Target: a Fermi velocity of 5.759 ×10⁵ m/s, within 0.300 ×10⁵ m/s, among 11 crystals that contain magnesium. Candidates are calculated sequentially with SCAN in GPAW. Earlier calculations give the following values of volume per atom for the candidates.

```
candidate,structure,volume per atom (Å³)
LiMgSn,half-Heusler,21.60
MgAg,CsCl type,17.67
MgCuSn,half-Heusler,19.34
MgPd,CsCl type,15.42
LaMg3,Fm-3m,26.31
MgSn,rock salt,25.79
MgSc,CsCl type,23.18
Mg3In,Cu3Au type,22.04
LaMg,CsCl type,31.27
Mg2Pt,antifluorite,19.75
MgAl,R-3m,19.32
```

Among crystals that contain magnesium, a larger volume per atom has mostly gone with a lower Fermi velocity in earlier results. The search uses this to decide which candidate to try. First, LiMgSn is calculated, giving 8.765 ×10⁵ m/s. Since the value is too high, LaMg3 is tried next because of its larger volume per atom of 26.31 Å³. Its result is 5.933 ×10⁵ m/s. The value is close enough to 5.759 ×10⁵ m/s, so this is the crystal required.